At which pressure does the density of Sc3GaO6 (R3) reach 4.79 g/cm³, within 0.01 g/cm³? This is answered here by calculations with LDA in VASP 6.6.1. Calculations are available only at the following settings: 0, 4, 8 and 12 GPa.

The first run, at 0 GPa, gives 4.62 g/cm³.

The value so far is too low. Since pressure raises the density, the next setting to try is 8 GPa, which gives 4.79 g/cm³. This is close enough to 4.79 g/cm³ to stop, after two runs in total.